We calculate the strain normal to the plane of NbMoSeS3 (P3m1) with rev-vdW-DF2 in CP2K 2026.2 at several values of the biaxial strain in the (10-10) plane, and stop when it reaches 0.4 % within 0.1 %. We restrict the search to -2.4, -1.2, +1.2 and +2.4 %, since the setup allows runs at these settings only.

We begin with a run at +2.4 %, which gives -0.9 %. The last run leaves the value too low. It is known that a crystal that is stretched in a plane usually gets thinner across it. Accordingly, the next run takes -1.2 %, giving 0.4 %. That meets the tolerance, and the search for 0.4 % ends here.